Data for crystals that contain titanium: locating a given minimum direct gap

This section records a search among 8 crystals that contain titanium for one with a minimum direct gap of 4.04 eV, with a tolerance of 0.10 eV. Candidates are calculated one after another with r2SCAN+D3(BJ) using the unnamed code.

Each candidate is listed below together with its mean atomic mass, which is already known.

| candidate | structure | mean atomic mass (u) |
|---|---|---|
| ZrTiP2Cl2 | Pm | 45 |
| Ti4BrN4Cl3 | Fmm2 | 36 |
| ZrHf2TiO8 | C222 | 52 |
| MgTiO3 | R3c | 24 |
| TiGeO4 | P6_3mc | 31 |
| TiSiO4 | P-6m2 | 23 |
| Zr3TiO8 | Pm-3m | 37 |
| LaTi2AuO6 | P4/mmm | 53 |

Earlier results for crystals that contain titanium show that those with a higher mean atomic mass mostly have a smaller minimum direct gap. This trend, which holds for crystals that contain titanium, guides the choice of candidates.

The first calculation, for Ti4BrN4Cl3, yields 0.89 eV.

That falls short, so the next candidate is TiSiO4, with a lower mean atomic mass of 23 u. The calculation gives 4.44 eV.

A linear estimate from the last two results places the target at a mean atomic mass of about 24 u. The nearest remaining candidate is MgTiO3, at 24 u, which yields 4.07 eV.

The search therefore ends here, after three runs, with this crystal as the answer.